**The band gap of crystals of space group R3m that contain oxygen and the search for a target value**

We look among 14 crystals of space group R3m that contain oxygen for one with a band gap of 2.16 eV, within 0.10 eV. The band gap is calculated with PBE in GPAW 26.7.0, one candidate after another. We begin from the formation energy of the candidates, taken from earlier calculations and given in the table that follows.

```
candidate	formation energy (eV/atom)
CaSnO2	-1.89
SiGeSn2O8	-1.62
ZrNbPb2O6	-2.21
BaSrTi2O6	-3.09
KNaPd4O6	-0.74
SrTiO3	-3.12
ZnSnO2	-1.09
MgZnO2	-2.01
FeAgSO	-0.34
TiBiO3	-1.95
HfSi2GeO8	-2.48
CaZnPt3O8	-1.05
CoCuSeO	-0.33
ZrHfGeSnO6	-2.47
```

To guide the choice, we rely on earlier results for crystals of space group R3m that contain oxygen: in these, a higher formation energy is mostly found together with a smaller band gap.

1. We begin with CaSnO2, whose band gap comes out at 1.83 eV.
2. The result lies below the target, and we therefore turn to a crystal with a lower formation energy: ZrNbPb2O6, whose formation energy is -2.21 eV/atom. It gives 0.00 eV.
3. Here the rule of thumb fails, since ZrNbPb2O6 lies further from the target than before. Other factors besides the formation energy play a part, and the search continues. Since the value is too low, we choose SrTiO3, which has a lower formation energy of -3.12 eV/atom. The calculation yields 2.13 eV.

This value lies within the tolerance of the target, so this crystal is the one we were looking for.